A series of PBEsol calculations with the unnamed code was used to identify the share of O replaced by S at which the mean nearest-neighbour distance of Zn3CdO4 (Amm2) comes to 2.0697 Å, within 0.0200 Å. Calculations are available only at the following settings: 0, 25, 50, 75 and 100 %.

The first setting, 75 %, gives a value of 2.2042 Å.

The result is too high. Because one run does not reveal the trend, a further calculation at 50 % was carried out, giving 2.0799 Å. The result is within the tolerance, so no further runs were required.